For VP (NiAs type), the share of P replaced by As giving a density of states near the Fermi level of 0.612 states/eV per atom, with a tolerance of 0.005 states/eV per atom, was searched for. The calculations were carried out at the PBEsol level using VASP. For this search, computations are limited to the settings 0, 33.3, 50, 83.3 and 100 %.

The search was started at 33.3 %. The result was 0.662 states/eV per atom. With the value above the target and only one run available, a second point was required. At 50 %, 0.677 states/eV per atom was obtained. Since the change moved the result away from the target, the setting was taken to the other side, to 0 %. It yielded 0.611 states/eV per atom. This lies within the tolerance, and the search is ended.